Which of 15 films that contain oxygen has an ionisation energy of 8.09 eV, within 0.20 eV? The ionisation energy is calculated with HSE06 in the unnamed plane-wave code, one candidate at a time. The crystal structures had been relaxed with r2SCAN before these calculations. Earlier calculations give the band gap for each candidate, as listed below.

```
candidate,crystal structure,film,band gap (eV)
CaRu2O6(11-20),P-31m,10.4 Å,0.52
ZrTiO4(100),Pmma,9.7 Å,3.79
LuVO4(110),I4_1/amd,5.0 Å,4.65
TaCrO4(110),I4_1md,7.0 Å,3.59
ScInCu2O4(11-20),P-3m1,8.1 Å,1.72
WO3(11-20),P6/mmm,12.4 Å,1.86
Mg4NiO5(100),C2/m,8.6 Å,0.33
Li2VO2F(110),C2/m,7.9 Å,1.84
LaYO3(11-20),P-3m1,7.5 Å,3.86
Ba3IrO6(010),C2/m,6.0 Å,1.99
AuO(001),C2/c,5.1 Å,0.77
NbVO5(010),Cm,9.2 Å,3.21
LiNbO2(11-20),P6_3/mmc,4.3 Å,0.64
CuPbAsO4(010),P-1,11.4 Å,3.32
ZrO2(101),P4_2/nmc,5.9 Å,5.22
```

Guiding the choice here is a trend from earlier results for films that contain oxygen, in which a larger band gap mostly comes with a higher ionisation energy.

The first candidate is NbVO5(010), with an ionisation energy of 7.77 eV. Too low. Next comes TaCrO4(110), whose band gap is larger at 3.59 eV, and it gives 8.13 eV. Here the result falls within the tolerance, identifying this crystal as the one looked for.